Which of the sheets that contain bismuth meets a target ionisation energy

This search uses PBE+D3(BJ) in CP2K to calculate the ionisation energy of 11 sheets that contain bismuth, one at a time, until one comes to 4.86 eV within 0.08 eV.

From previous calculations, the band gap of every candidate is known. The table lists them.

```
candidate             form  band gap (eV)
BiI3          single layer           2.56
BiSb5Te9      single layer           0.73
BiSb3Te2Se4       2 layers           0.49
Bi2Te2S           3 layers           0.46
Bi3SbTe6          2 layers           0.52
Bi4Sb2Te9         2 layers           0.44
BiSbTe2Se         3 layers           0.34
LuBiS2O       single layer           0.95
Bi2S2O        single layer           0.96
Bi2Sb4Te6Se3  single layer           0.85
Bi2Se3        single layer           0.91
```

Previous results for sheets that contain bismuth point to a simple pattern. Where the band gap is larger, the ionisation energy is mostly higher as well, and the search follows that.

First up is BiI3, which gives 6.35 eV. That is too high, so a crystal with a smaller band gap is next: Bi2S2O, whose band gap is 0.96 eV. It gives 5.19 eV. Joining the last two results with a straight line suggests a band gap near 0.50 eV. Among those left, BiSb3Te2Se4 is nearest with 0.49 eV. It comes out at 5.25 eV. Against the rule of thumb, BiSb3Te2Se4 took the result further from the target. Clearly band gap is not the whole story, and we continue. Since the value exceeds the target, BiSbTe2Se follows, with a smaller band gap (0.34 eV) and a result of 4.91 eV. This is the crystal we were looking for, found after four runs.